## Data for films that contain phosphorus: locating a given electron affinity

Which of 11 films that contain phosphorus has an electron affinity of 5.1 eV, within 0.1 eV? To answer this, the electron affinity is calculated for one candidate at a time with PBEsol+D3 in GPAW. The structures used had previously been relaxed with PBE. The table below gives the band gap of each candidate, taken from earlier calculations.

| candidate | crystal structure | film | band gap (eV) |
|---|---|---|---|
| Al2PN(11-20) | P3m1 | 5.2 Å | 1.3 |
| Al5Ga5As6P4(11-20) | – | 10 Å, P at the surface | 0.8 |
| AlGa3As2P2(010) | Cm | 9.9 Å | 0.9 |
| GaAlP2(100) | P-4m2 | 5.8 Å | 0.5 |
| Ga2PN(11-20) | P3m1 | 7.1 Å | 1.0 |
| GaIn2AsP2(010) | Imm2 | 8.3 Å | 0.9 |
| In3AsP2(100) | I-4m2 | 4.3 Å | 1.7 |
| In2AsP(11-20) | R3m | 10.7 Å | 0.8 |
| Al3Ga3Sb3As2P(10-10) | P31m | 18.8 Å | 0.5 |
| AlIn2AsP2(11-20) | P3m1 | 4.2 Å | 1.9 |
| Ga3Sb2P(100) | I-4m2 | 8.5 Å | 0.3 |

For films that contain phosphorus, previous results indicate that the band gap and the electron affinity tend to move in opposite directions, a larger band gap mostly accompanying a smaller electron affinity. The next candidate is chosen with this in mind.

The first candidate is Al2PN(11-20), with an electron affinity of 4.0 eV. The value is too low. A crystal with a smaller band gap is taken next, GaAlP2(100) (0.5 eV), and gives 5.1 eV. That is within the tolerance: GaAlP2(100) gives 5.1 eV, and two runs were needed in all.